Among 11 crystals of space group I4mm, which one reaches a minimum optical phonon frequency of 70.49 cm⁻¹, within 4.00 cm⁻¹? We calculate the minimum optical phonon frequency with PBEsol in VASP, candidate by candidate. The bulk modulus of every candidate is known from earlier calculations. Here they are.

```
candidate     bulk modulus (GPa)
TiAlRu                     175.1
HfGeN2O                    149.9
HfTiN2O                    170.3
ZrTiNbN3                   284.9
BaGa3Pt                     72.3
SnPb2Se2S                   55.5
Ca4SbPO                     55.5
AlNiAg                     141.8
SrMg2InSn                   41.2
Nb2V2Si4As3P               168.0
CaIrSi3                    119.7
```

Earlier results for crystals of space group I4mm show a trend. Those with a higher bulk modulus mostly have a higher minimum optical phonon frequency. We use this to guide the choice. First candidate: Nb2V2Si4As3P, with a minimum optical phonon frequency of 117.00 cm⁻¹. The result is too high. CaIrSi3 has a lower bulk modulus, namely 119.7 GPa. It comes out at 139.78 cm⁻¹. CaIrSi3 did not behave as the rule of thumb predicts. Its result is further from the target. The bulk modulus is only part of the picture. We are above the target. We pick a crystal with a lower bulk modulus. That is SnPb2Se2S, with 55.5 GPa, and it gives 27.61 cm⁻¹. The linear estimate from the last two results is a bulk modulus of about 80.0 GPa. Among the remaining candidates, BaGa3Pt is nearest, with 72.3 GPa. The result is 72.52 cm⁻¹. That crystal meets the target of 70.49 cm⁻¹. The search ends after four runs.